At which strain along [111] under uniaxial stress does the minimum direct gap of CdSe (zinc blende) reach 1.48 eV, within 0.01 eV? You answer this with DD-RSH-CAM calculations in VASP. The crystal structures were relaxed with HSE06 before these calculations. For this task, you pick your runs from 0, +0.75, +1.5 and +2.25 % and from nothing else.

The first run, at +1.5 %, gives 1.52 eV. This lies too high. To learn which way the value moves, a second run at +2.25 % follows, giving 1.48 eV. That meets the target within the tolerance. The search ends here, after two runs.